This section traces a search for the strain along [1-100] under uniaxial stress at which the density of VWCN (P3m1) equals 11.33 g/cm³, within 0.01 g/cm³, based on MACE-MPA-0 calculations performed in MACE 0.3.16. No settings other than -1.6, -0.8, 0, +0.8 and +1.6 % were considered in the runs.

The first run, at -1.6 %, gives 11.41 g/cm³.

The current value is too high, and the physics offers a clear guide here: stretching a crystal usually lowers its density. Following this, the search turns to -0.8 %, where the value is 11.39 g/cm³.

A straight line through the last two runs reaches the target at about +1.60 %. The nearest available setting is +1.6 %, which gives 11.30 g/cm³.

The last two runs, joined by a straight line, point to roughly +0.80 %. At +0.8 %, the closest setting available, the value is 11.33 g/cm³.

This meets the target of 11.33 g/cm³ within the tolerance, which concludes the search after four runs.